Setting the mean nearest-neighbour distance of Si3Ge5 (Cm) through the biaxial strain in the (001) plane

Runs with PBE in GPAW 26.7.0 are to find the biaxial strain in the (001) plane at which the mean nearest-neighbour distance of Si3Ge5 (Cm) is 2.3792 Å, within 0.0030 Å. Only -4.5, -3, -1.5 and 0 % are available as settings.

First run at 0 %: 2.4255 Å. The result so far is too high, and stretching a crystal usually moves its atoms apart. -1.5 % is therefore next and gives 2.4077 Å.

The last two points, joined by a straight line, give about -3.9 %. Closest available is -4.5 %, giving 2.3729 Å. Target bracketed by -4.5 % and -1.5 %. Run at -3 %, between them: 2.3896 Å. Between -4.5 % and -3 % the result crosses the target of 2.3792 Å, but both miss the tolerance, and there is no setting between them. Best result: 2.3729 Å, for -4.5 %. A straight line between the two reaches the target near -3.9 %.